We used GPAW with PBEsol to work out which thickness of a film with (110) faces gave SnS2 (I-42d) a band gap of 1.457 eV, allowing 0.004 eV either way. Only the settings 7.8, 9.7, 11.7 and 13.6 Å are admissible for the calculations.

To begin with we ran at 9.7 Å, and the result was 1.479 eV. The value was above the target, but a single point did not show the direction, so we tried 11.7 Å next and got 1.459 eV. That was within the tolerance, so we stopped there.